Calculations with PET-MAD-S 1.6+D3(BJ) in UPET are used to find the biaxial strain in the (001) plane at which the volume per atom of HfTiPb2O6 (Fm-3m) comes to 12.77 Å³, to within 0.02 Å³. Calculations are available only at -2.25, -1.5, -0.75 and 0 %.

Initially, a run is made at 0 %. It returns 12.97 Å³.
So far the result is too high. It is known that stretching a crystal usually gives it more volume. The search therefore moves to -0.75 %, and the result there is 12.84 Å³.
A linear estimate from the last two runs places the target at about -1.15 %. The run is made at -1.5 %, the nearest available setting, and gives 12.72 Å³.
Between the neighbouring settings -1.5 % and -0.75 % the result passes through 12.77 Å³, but neither setting gives a value within the tolerance. The closest result, 12.72 Å³, belongs to -1.5 %. A linear estimate places the target at about -1.19 %.